### Picking a crystal by its electron affinity among films that contain tantalum

Target: an electron affinity of 2.5 eV, with a tolerance of 0.1 eV, from a pool of 15 films that contain tantalum. We calculate candidates one by one with PBEsol in the unnamed plane-wave code.

For each candidate, the band gap is already known from earlier calculations, as listed here.

\begin{tabular}{lrrr}
\hline
candidate & crystal structure & film & band gap (eV) \\
\hline
TaAgS3(110) & Cmcm & 6.5 Å & 0.363 \\
TaAlO4(001) & C2/m & 6.1 Å & 4.366 \\
TaBO4(100) & I4\_1/amd & 9.3 Å & 2.998 \\
ScHfTaO6(100) & P4\_2nm & 7.2 Å & 3.335 \\
Ba2LaTaO6(010) & C2/m & 9.1 Å & 2.197 \\
TaGaO4(001) & P2/c & 7.4 Å & 2.893 \\
Ta2O5(010) & Cmmm & 13.0 Å & 0.935 \\
MgTa2O6(110) & Pmn2\_1 & 8.9 Å & 3.027 \\
TaSiC2(11-20) & P3m1 & 6.4 Å & 0.147 \\
LaTaSi2O8(100) & I-4m2 & 3.4 Å & 1.867 \\
LaTaSiGeO8(100) & I-4m2 & 3.5 Å & 1.996 \\
Sr2TaGaO6(100) & I4/m & 5.5 Å & 3.444 \\
NaTaO3(11-20) & R3c & 11.0 Å & 3.037 \\
LiTa2AgTe6(010) & C2/m & 3.7 Å & 0.510 \\
TaInSe2S2(001) & P2\_1/c & 6.3 Å & 0.830 \\
\hline
\end{tabular}

Among films that contain tantalum, a larger band gap has mostly gone with a smaller electron affinity in earlier results. That guides which candidate we try.

First up is TaSiC2(11-20), which gives 4.1 eV. Too high. We move to a larger band gap and take Ba2LaTaO6(010), with 2.197 eV, which gives 2.9 eV. A straight line through the last two results puts the target at a band gap of about 2.880 eV. The nearest remaining candidate is TaGaO4(001), at 2.893 eV, and it gives 3.9 eV. That run for TaGaO4(001) moved away from the target. Band gap does not settle it by itself, and we carry on. Since that is too high, we choose TaAlO4(001), with a larger band gap of 4.366 eV, and obtain 2.5 eV. That matches the target 2.5 eV within the tolerance, so this is the crystal we wanted.